Among 10 crystals that contain niobium, we look for one with a transverse speed of sound of 2.0 km/s, within 0.1 km/s. Each candidate is calculated in turn with PET-MAD-S 1.6 in UPET. Earlier calculations give the mean nearest-neighbour distance of each candidate:

```
candidate,mean nearest-neighbour distance (Å)
TaNb5N6 (Cm),2.219
TiNbCN (P4/mmm),2.185
NbMoO4 (Pmn2_1),1.975
NbPtIrRu (P4mm),2.695
TaNbPd2 (Pccm),2.698
Ta5NbN6 (Cm),2.076
Ta3NbRu4 (I4/mmm),2.715
Ta3NbN5 (Cm),2.103
NbS (I4_1md),2.530
Ta3Nb3CN2 (P3),2.162
```

Previous work on crystals that contain niobium shows that their mean nearest-neighbour distances and transverse speeds of sound mostly move in opposite directions, which guides the selection.

First comes Ta3Nb3CN2, whose transverse speed of sound is 2.9 km/s. The result is above the target. We turn to NbS, whose mean nearest-neighbour distance is larger at 2.530 Å, and obtain 3.2 km/s. Contrary to the expectation from its mean nearest-neighbour distance, NbS is further from the target. We continue with this in mind. Since the value exceeds the target, Ta3NbRu4 follows, with a larger mean nearest-neighbour distance of 2.715 Å. It yields 1.9 km/s. That settles the search: this crystal is the one wanted.